This section searches 14 indium-doped crystals that contain phosphorus for one with a maximum gap near the Fermi level of 0.57 eV to within 0.04 eV, calculating the maximum gap near the Fermi level of each candidate in turn with PBEsol in the unnamed plane-wave code. The candidates and their distance to the site's neighbours, taken from earlier calculations:

```
candidate,crystal structure,defect,mean distance to neighbours (Å)
GaAlP2,I-42d,"In-doped, cell of 32 atoms",2.502
Ga7As3P4,R3,"In-doped, cell of 28 atoms",2.548
Ga5As4P,Cm,"In-doped, cell of 30 atoms",2.589
Zn2Ge2As3P,C2,"In-doped, cell of 32 atoms",2.568
MgGeP2,I-42d,"In-doped, cell of 40 atoms",2.519
Cd2AsP3,C2,"In-doped, cell of 24 atoms",2.680
GaP,R-3m,"In-doped, cell of 52 atoms",2.530
MgSiP2,I-42d,"In-doped, cell of 40 atoms",2.569
ZnGeP2,I-42d,"In-doped, cell of 40 atoms",2.518
Zn2Si2As3P,C2,"In-doped, cell of 48 atoms",2.555
MgSnAsP,I2_12_12_1,"In-doped, cell of 32 atoms",2.584
Al5GaAs2P4,P3m1,"In-doped, cell of 48 atoms",2.537
SrCaZn4P4,C2/m,"In-doped, cell of 30 atoms",2.544
ZnSiP2,I-42d,"In-doped, cell of 32 atoms",2.489
```

The selection uses a trend seen in earlier results for indium-doped crystals that contain phosphorus: a larger distance to the site's neighbours mostly comes with a smaller maximum gap near the Fermi level.

The search begins with In-doped Ga7As3P4, for which the calculated maximum gap near the Fermi level is 1.06 eV. This is too high, so a crystal with a larger distance to the site's neighbours is next: In-doped Ga5As4P, with a distance to the site's neighbours of 2.589 Å. It gives 0.57 eV. This is within the tolerance of the target, so this crystal is the one sought.